# Crystals that contain oxygen: search for a crystal with the required band gap

Among 10 crystals that contain oxygen, a crystal with a band gap of 1.994 eV (tolerance 0.100 eV) was sought. Each candidate was calculated in turn with LDA in VASP 6.6.1.

Values of formation energy for all candidates, taken from previous calculations, were as follows.

| candidate | formation energy (eV/atom) |
|---|---|
| Mg2ZrHfO6 (P4/mmm) | -2.913 |
| TiWO5 (Pmn2_1) | -2.799 |
| SrHfO3 (P4/mbm) | -3.806 |
| MgZn4O5 (I-4m2) | -1.969 |
| Ta2O5 (Pmm2) | -3.167 |
| GaCuO2 (P3m1) | -1.314 |
| CdCuO2 (P3m1) | -0.839 |
| LaScTa2O8 (C2) | -3.542 |
| HfTiMn2O6 (R3) | -2.739 |
| EuTi2PbO6 (I-42m) | -3.156 |

Earlier results for crystals that contain oxygen showed that those with a higher formation energy mostly had a smaller band gap. This trend was used to choose the next candidate. The initial candidate, LaScTa2O8, yielded a band gap of 3.573 eV. Too high. The next candidate, TiWO5, had a higher formation energy (-2.799 eV/atom) and gave 0.394 eV. A straight line through the last two results put the target at a formation energy of about -3.173 eV/atom. Of the remaining candidates, Ta2O5 came nearest (-3.167 eV/atom) and gave 1.959 eV. This crystal fulfilled the target, 1.994 eV, and the search ended after three runs.